The target is a lattice parameter a of 2.90 Å, with a tolerance of 0.03 Å, among 11 crystals of the CsCl type. Each candidate is calculated in turn with revPBE in the unnamed plane-wave code. The following table lists the known mean atomic mass of each candidate.

```
candidate  mean atomic mass (u)
LiHg                        104
HfPd                        142
CuZn                         64
BeNi                         34
OsSi                        109
YHg                         145
ScAl                         36
PbTe                        167
AlNi                         43
TiNi                         53
TiCo                         53
```

Within crystals of the CsCl type, earlier results point to a larger lattice parameter a for those with a higher mean atomic mass, in most cases. This serves as a guide in the search.

Starting with CuZn, the calculation gives 2.99 Å. Too high. The search turns to TiNi, whose mean atomic mass of 53 u is lower, and finds 3.03 Å. Contrary to the rule of thumb, TiNi took the value further from the target. Clearly mean atomic mass does not decide everything, and the search continues. Since the value is above the target, a candidate with a lower mean atomic mass is chosen: BeNi, at 34 u. Its result is 2.63 Å. A linear estimate from the last two results gives a mean atomic mass of about 47 u. With 43 u, AlNi is the closest of the remaining crystals, and it yields 2.91 Å. With this result, the search has found its crystal.